We looked for a crystal with a maximum gap near the Fermi level of 3.648 eV, give or take 0.100 eV, among 15 germanium-doped crystals. Candidates were calculated one by one with PBEsol in the unnamed plane-wave code. Earlier calculations have already provided the distance to the site's neighbours for all candidates. They are:

| candidate | crystal structure | defect | mean distance to neighbours (Å) |
|---|---|---|---|
| LaAlO3 | Imma | Ge-doped, cell of 40 atoms | 1.88 |
| Bi2Sb4Te7Se2 | P1 | Ge-doped, cell of 30 atoms | 2.94 |
| CdCu2SiS4 | Pmn2_1 | Ge-doped, cell of 32 atoms | 2.25 |
| GaIn2P3 | Imm2 | Ge-doped, cell of 30 atoms | 2.42 |
| Sr4SnO6 | R-3c | Ge-doped, cell of 44 atoms | 1.97 |
| NbInO4 | P2/c | Ge-doped, cell of 24 atoms | 2.04 |
| Li2PNO2 | Cmc2_1 | Ge-doped, cell of 36 atoms | 1.79 |
| In2Si2O7 | C2/m | Ge-doped, cell of 33 atoms | 2.10 |
| MgSiO3 | Cmcm | Ge-doped, cell of 30 atoms | 1.89 |
| MgCu2SiS4 | Pmn2_1 | Ge-doped, cell of 32 atoms | 2.24 |
| Cs2AlAgCl6 | Fm-3m | Ge-doped, cell of 40 atoms | 2.50 |
| SiC | P3m1 | Ge-doped, cell of 70 atoms | 2.18 |
| ScAlBi2O6 | R3 | Ge-doped, cell of 30 atoms | 2.19 |
| LuAsO4 | I4_1/amd | Ge-doped, cell of 48 atoms | 1.76 |
| AlIn3P4 | P-43m | Ge-doped, cell of 32 atoms | 2.44 |

In earlier results for germanium-doped crystals, the ones with a larger distance to the site's neighbours have mostly had a smaller maximum gap near the Fermi level. We use this to pick the next candidate. The search begins with Ge-doped AlIn3P4, at 0.827 eV. That is too low, so next comes a crystal with a smaller distance to the site's neighbours: Ge-doped LaAlO3, at 1.88 Å. It gives 3.663 eV. That fits, so the search stops with this crystal.